**The biaxial strain in the (100) plane that gives AuPdSn6Bi2 (P2) a chosen strain normal to the plane**

The target is a strain normal to the plane of −1.77 % for AuPdSn6Bi2 (P2), within 0.20 %. The setting to vary is biaxial strain in the (100) plane. Each run uses PBEsol in VASP. The settings at which a calculation may be performed are restricted to -2.4, -1.2, +1.2 and +2.4 %.

The first result is −2.45 %. It comes from the run at +2.4 %.

So far the result was too low. It is known that a crystal that is stretched in a plane usually gets thinner across it. That pointed to +1.2 % as the next setting. The run gave −1.24 %.

Between +1.2 % and +2.4 % there is no other setting. The target, −1.77 %, falls between their results. Neither is close enough. The best result is −1.24 %, from +1.2 %. Interpolating linearly gives an estimate of about +1.7 %.